For CdBr2 (R-3m), the strain along [11-20] under uniaxial stress giving a minimum direct gap of 3.370 eV within 0.010 eV is sought by calculation (r2SCAN+D3(BJ), VASP). Runs can be set up at 0, +1.5, +3 and +4.5 %. Intermediate settings are not possible.

Run 1, at 0 %, gives 3.585 eV. The starting setting was the end of the available range, and its value was too high. The search can move in one direction only. Next: +3 %, giving 3.442 eV.

From a linear estimate through the last two points, the target lies at about +4.5 %. The nearest setting available is +4.5 %, which gives 3.367 eV. That meets the target 3.370 eV within tolerance. Search stopped after three runs.